A crystal with a chosen band gap among crystals of space group Pm that contain phosphorus

The task is to find, among 10 crystals of space group Pm that contain phosphorus, a crystal whose band gap is 0.46 eV within 0.04 eV. Calculations with PBEsol+D3(BJ) in GPAW 26.7.0 treat one candidate after another. A relaxation with PBE preceded these calculations and fixed the structures. The table below gives the known mean atomic mass of every candidate.

| candidate | mean atomic mass (u) |
|---|---|
| Cs2AsPH4O8 | 31.48 |
| AlGa5As3P3 | 57.77 |
| AlGa2BP4 | 37.64 |
| Ga6Sb3As2P | 80.37 |
| Si4GeSnP8 | 39.39 |
| Ga4Sb2AsP | 78.54 |
| Al4Sb2AsP | 57.17 |
| B4Sb2AsP | 49.08 |
| GaIn3P4 | 67.26 |
| In4Sb2AsP | 101.09 |

The choice of candidate follows a pattern seen earlier for crystals of space group Pm that contain phosphorus. Where the mean atomic mass is higher, the band gap is mostly smaller.

Starting with Ga6Sb3As2P, we obtain a band gap of 0.00 eV.

Since the value falls short of the target, GaIn3P4 follows, with a lower mean atomic mass of 67.26 u. It yields 0.45 eV.

The search stops here, since this crystal meets the requirement. It took two runs.